### Setting the mean nearest-neighbour distance of Al4NiRhIr2 (P4mm) through the biaxial strain in the (001) plane

You want to know what biaxial strain in the (001) plane brings the mean nearest-neighbour distance of Al4NiRhIr2 (P4mm) to 2.5888 Å, give or take 0.0009 Å. I find out with PBE in VASP 6.6.1. The available runs cover 0, +0.75, +1.5 and +2.25 %, with nothing in between.

My first run is at +0.75 %. It gives 2.5747 Å. At this point the result is too low, and stretching a crystal usually moves its atoms apart. That points to +1.5 %, and the run there gives 2.5810 Å. The linear estimate from the last two runs puts the target at about +2.43 %. At +2.25 %, the closest setting I can use, the value is 2.5889 Å. This meets the target 2.5888 Å within the tolerance, so no further runs are needed.

For reference, this table collects every run from the text above, in the order in which I ran them.

| strain (%) | mean nearest-neighbour distance (Å) |
|---|---|
| 0.75 | 2.5747 |
| 1.5 | 2.5810 |
| 2.25 | 2.5889 |